**Selection among crystals that contain aluminium by minimum direct gap**

Calculations with HSE06 in VASP 6.6.1 are used to find, among 11 crystals that contain aluminium, one with a minimum direct gap of 3.17 eV within 0.10 eV. Each calculation treats a single candidate. The geometries on which these values rest were obtained by relaxation with PBEsol. The following table lists the candidates together with the mean atomic mass of each, already known.

| candidate | structure | mean atomic mass (u) |
|---|---|---|
| La2ScAlO6 | P4/mmm | 44.6 |
| YAl4BN6 | P3m1 | 24.3 |
| LaAlO3 | P-3m1 | 42.8 |
| AlGa2AsP2 | Cm | 50.5 |
| Al4RuOs | C2/m | 66.5 |
| VAlC2 | P6_3mc | 25.5 |
| AlGa2P3 | I-4m2 | 43.2 |
| AlIn2Sb3 | I-4m2 | 103.7 |
| AlIn2N3 | P-3m1 | 49.8 |
| Al3GaSb2As2 | Pmm2 | 68.0 |
| AlAgS2 | I-42d | 49.7 |

The selection relies on a trend found earlier for crystals that contain aluminium: a higher mean atomic mass mostly accompanies a smaller minimum direct gap.

The search begins with AlIn2Sb3. Its minimum direct gap is 0.98 eV.

Too low a result calls for a lower mean atomic mass. The candidate Al4RuOs, at 66.5 u, gives 1.17 eV.

The result falls short of the target. The next candidate is therefore VAlC2, whose mean atomic mass is lower at 25.5 u. Its result is 1.44 eV.

Being below the target, the result points to a crystal with a lower mean atomic mass. For YAl4BN6, with 24.3 u, the calculation gives 3.08 eV.

The crystal thus meets the target of 3.17 eV, and no further candidate is examined.